We have 16 crystals that contain molybdenum and want one whose density of states near the Fermi level is 1.020 states/eV per atom, plus or minus 0.030 states/eV per atom. One candidate at a time, we calculate it with LDA in VASP 6.6.1. The structures weren't relaxed again. They had been relaxed with PBEsol before.

We start with the mean atomic mass, which is known for all of them.

\begin{tabular}{lr}
\hline
candidate & mean atomic mass (u) \\
\hline
CoMo3 (Pm-3n) & 86.7 \\
PdMoGe (P4/nmm) & 91.7 \\
Ti3MoCN3 (Amm2) & 36.7 \\
MoP (WC type) & 63.5 \\
Ti3MoSi3Ge (Pmm2) & 49.6 \\
ZrMoN2 (R-3m) & 53.8 \\
ZrMoSnC (Pmm2) & 79.5 \\
NbMo2 (Fmmm) & 94.9 \\
PtMo3 (Pm-3n) & 120.7 \\
Ti2Mo3 (C2/m) & 76.7 \\
BaMoS3 (P6\_3/mmc) & 65.9 \\
MoB (Cmcm) & 53.4 \\
MoN (WC type) & 55.0 \\
Ti3MoN4 (Cmmm) & 36.9 \\
ZrNbMo2N4 (Cmmm) & 54.0 \\
CrMoB8 (C2/m) & 23.4 \\
\hline
\end{tabular}

We can lean on what is known for crystals that contain molybdenum. There, those with a higher mean atomic mass have mostly shown a higher density of states near the Fermi level, and this guides the choice.

So we try MoB first, and the density of states near the Fermi level is 0.440 states/eV per atom. We're under the target, so the next candidate should have a higher mean atomic mass. NbMo2 has 94.9 u, and it comes out at 0.532 states/eV per atom. Since that's too low, we look for a higher mean atomic mass. For PtMo3 the mean atomic mass is 120.7 u, and the result is 1.014 states/eV per atom. This is close enough to the target of 1.020 states/eV per atom, so the search can stop with this crystal.